Which biaxial strain in the (111) plane gives the wanted density for Ta (bcc)

At which biaxial strain in the (111) plane does the density of Ta (bcc) equal 16.14 g/cm³, within 0.02 g/cm³? Calculations with GAM in VASP 6.6.1 settle it. The search is limited to -0.5, 0, +0.5 and +1 %. Runs cannot be made at any other setting.

A first calculation at 0 % gives 16.37 g/cm³. So far the result is too high. Since stretching a crystal usually lowers its density, the search moves to +0.5 %. That run gives 16.26 g/cm³.

The last two runs define a straight line. It meets the target near +1.05 %. The run is made at +1 %, the nearest setting, and gives 16.15 g/cm³. The result meets the target of 16.14 g/cm³ within the tolerance. The search stops after three runs.

All runs are collected below. The order is the order of calculation.

<table>
<tr><th>strain (%)</th><th>density (g/cm³)</th></tr>
<tr><td>0</td><td>16.37</td></tr>
<tr><td>0.5</td><td>16.26</td></tr>
<tr><td>1</td><td>16.15</td></tr>
</table>